Screening crystals of four elements for a target mean nearest-neighbour distance

This search targets a mean nearest-neighbour distance of 2.863 Å, within 0.040 Å, among 13 crystals of four elements. Each candidate is calculated separately with MACE-MPA-0 in MACE 0.3.16. For all candidates, the mean atomic mass is available beforehand:

```
candidate    structure  mean atomic mass (u)
B6SbAsP4          C222                  32.1
ScVAl2Sb2         F222                  65.6
TaNbV2O8            Pm                  42.0
Al4GaBN6          P3m1                  22.7
La2GaInO6          R-3                  55.8
Hf3Si4GeO16         P1                  40.7
Mn3Co3Sb2As      P-62m                  73.3
Cu2ReMoO6          R-3                  50.5
K2CdSe2O6         R-3m                  40.4
GeBiSbSe4        I-4m2                 102.8
Al5In2BN8         P3m1                  30.5
Al7BSb4As4          Pm                  61.7
MgSi2GeP4          I-4                  34.6
```

The choice of the next candidate follows a trend seen in earlier results for crystals of four elements: a higher mean atomic mass mostly accompanies a larger mean nearest-neighbour distance. For Al7BSb4As4, the first candidate, the mean nearest-neighbour distance comes out as 2.467 Å. Too low: the next candidate needs a higher mean atomic mass. Mn3Co3Sb2As, at 73.3 u, yields 2.463 Å. Against expectation, the value for Mn3Co3Sb2As moved away from the target, showing that mean atomic mass is not all that counts. To raise the result, the search moves to a higher mean atomic mass with GeBiSbSe4 (102.8 u), which gives 2.852 Å. After three runs, this crystal is identified as the one sought.